The search determines the thickness of a film with (11-20) faces at which the mean nearest-neighbour distance of TaNbN2 (P-6m2) reaches 2.1413 Å to within 0.0030 Å, using PET-OMat-S calculations in UPET 0.3.1. The runs are restricted to 4.4, 5.9, 7.4 and 8.9 Å.

The search starts at 8.9 Å, with 2.1531 Å. The next run uses 5.9 Å and gives 2.1090 Å. It lies on the only remaining side, because the first run, at an extreme setting, was too high. With the target bracketed by 5.9 Å and 8.9 Å, a run at 7.4 Å yields 2.1414 Å. As this lies within the tolerance, no further runs are needed. The search took three runs.